### Finding the biaxial strain in the (0001) plane at which BaNa2MgP2O8 (P-3) has the wanted minimum direct gap

At which biaxial strain in the (0001) plane does BaNa2MgP2O8 (P-3) reach a minimum direct gap of 5.387 eV, within 0.010 eV? We settle this with PBE calculations done in VASP. The calculations can be done at -2.25, -1.5, -0.75 and 0 % and at no other settings.

A first run at 0 % yields 5.303 eV. The first run already used the setting at the end of the range, and its value came out too low. Only settings on one side remain, so the next run used -1.5 %, which gave 5.409 eV. With the target lying between the results at -1.5 % and 0 %, the next setting is -0.75 %, and it yields 5.359 eV. The target of 5.387 eV lies between the results for -1.5 % and -0.75 %, which are neighbouring settings, but neither result falls within the tolerance. The closest is -1.5 %, at 5.409 eV. A straight line between the two results reaches the target at about -1.17 %.